Tuning the strain along [100] under uniaxial stress to reach a chosen minimum direct gap for LaYAl2O6 (I-42m)

For LaYAl2O6 (I-42m), the question was which strain along [100] under uniaxial stress would bring the minimum direct gap to 3.629 eV, within 0.010 eV. Runs with PBE+rVV10L in VASP were made to settle it. All crystal structures had been relaxed beforehand with PBEsol. The available settings were -1.6, -0.8, 0, +0.8 and +1.6 %, and no calculations were made between or beyond them.

At +0.8 %, the first calculation gave 3.676 eV. As the first value was too high and its trend unknown, a second run was made at +1.6 %, which gave 3.692 eV. Treating the last two results as lying on a straight line gave an estimate of about -1.55 %, so the next run was made at -1.6 %, yielding 3.548 eV. The linear estimate from the last two runs was about +0.20 %. The closest setting available was 0 %, and it gave 3.661 eV. From the last two runs, a linear estimate put the target at about -0.45 %. The nearest setting we could use was -0.8 %. It gave 3.609 eV. We found that the target of 3.629 eV fell between the results for -0.8 % and 0 %, which were adjacent settings. Neither was within the tolerance. The best available setting was therefore -0.8 %, with 3.609 eV, and a straight line between the two results suggested about -0.49 %.